Which of 10 films that contain aluminium reaches a minimum direct gap of 0.826 eV within 0.080 eV? I address this with PBE calculations in Quantum ESPRESSO, one candidate after another. For each candidate, earlier calculations provide the mean nearest-neighbour distance, which I list below.

\begin{tabular}{lrrr}
\hline
candidate & crystal structure & film & mean nearest-neighbour distance (Å) \\
\hline
Al2InN3(110) & Cmc2\_1 & 9.8 Å & 1.9089 \\
AlN(0001) & P6\_3/mmc & 14.6 Å & 1.9149 \\
YAlGaN3(100) & P2\_1 & 5.1 Å & 1.9155 \\
GaAlN2(010) & Pmc2\_1 & 5.5 Å & 1.8491 \\
YSc2AlN4(010) & C2/m & 4.8 Å & 2.0261 \\
Sc2AlN3(010) & Immm & 8.9 Å & 2.1270 \\
AlBAs2(11-20) & R3m & 3.7 Å & 2.1096 \\
Sc2AlInN4(11-20) & P3m1 & 5.2 Å & 1.9798 \\
AlBN2(11-20) & P3m1 & 8.6 Å & 1.5969 \\
AlInSe3(10-10) & R32 & 3.9 Å & 2.5133 \\
\hline
\end{tabular}

In earlier results for films that contain aluminium, candidates with a larger mean nearest-neighbour distance mostly showed a smaller minimum direct gap. I choose the next candidate accordingly. I begin with YAlGaN3(100) and find a minimum direct gap of 1.536 eV. Since the value is too high, the next candidate should have a larger mean nearest-neighbour distance. I take Sc2AlN3(010) (2.1270 Å), which yields 0.689 eV. A linear estimate from the last two points gives a mean nearest-neighbour distance of about 2.0928 Å. I therefore calculate AlBAs2(11-20), with 2.1096 Å the closest remaining, and get 1.494 eV. I stopped the search once no untried candidate remained with mean nearest-neighbour distance between 2.1096 Å and 2.1270 Å, the range implied by my results and by the search rule. In total I made three runs. The closest I came was Sc2AlN3(010)'s 0.689 eV.